The aim here is to find the strain along [010] under uniaxial stress at which Ga7InAs3P5 (Cm) has a volume per atom of 22.77 Å³, within 0.02 Å³. The volume per atom was calculated with MACE-MPA-0 in MACE. The setting can take only the values -1, 0, +1 and +2 %, and no other values were available for the calculations.

A first run at 0 % gives 22.57 Å³.

At this point the value is too low. It is known that stretching a crystal usually gives it more volume. Following this, we chose +1 %, which gives 22.67 Å³.

A straight line through the last two runs reaches the target at about +2.0 %. The nearest available setting is +2 %, which gives 22.78 Å³.

This is within the tolerance of the target, and the search ends here.

To make the procedure easier to follow, the runs described above are listed here in the order they were made.

<table>
<tr><th>strain (%)</th><th>volume per atom (Å³)</th></tr>
<tr><td>0</td><td>22.57</td></tr>
<tr><td>1</td><td>22.67</td></tr>
<tr><td>2</td><td>22.78</td></tr>
</table>